The question was at which biaxial strain in the (11-20) plane Ag5Pb2O6 (P-31m) would have a volume per atom of 15.715 Å³, to within 0.009 Å³. Calculations with PET-OMat-S in UPET 0.3.1 were used to answer it. The only settings at which runs could be carried out were -1.5, -1, -0.5 and 0 %.

The first run, at 0 %, gave 15.843 Å³.

At this point the value was too high. From physics, stretching a crystal usually gives it more volume. Following this, −0.5 % was run next and gave 15.783 Å³.

A linear estimate from the last two runs put the target at about −1.07 %. The closest setting available was −1 %, and the run there gave 15.719 Å³.

As this was close enough to 15.715 Å³, the search was finished.